# Finding the strain along [001] under uniaxial stress that gives GaInCu2O4 (C2/m) the uniaxial stress I want

Which strain along [001] under uniaxial stress brings the uniaxial stress of GaInCu2O4 (C2/m) to -3.048 GPa, within 0.300 GPa, can be answered with PET-OMAD-S calculations in UPET 0.3.1, and that is what was done here. The calculations can only be done at -2, -1, +1 and +2 %, not at values in between.

Starting at +1 %, the calculation yields 1.608 GPa. Because more stretching needs more tensile stress, a result that is too high points toward -2 %. Running that setting gives -3.230 GPa.

That is within the tolerance of the target, so the search stops here. If the value is to be -3.048 GPa exactly, interpolation between the runs gives about -1.89 %.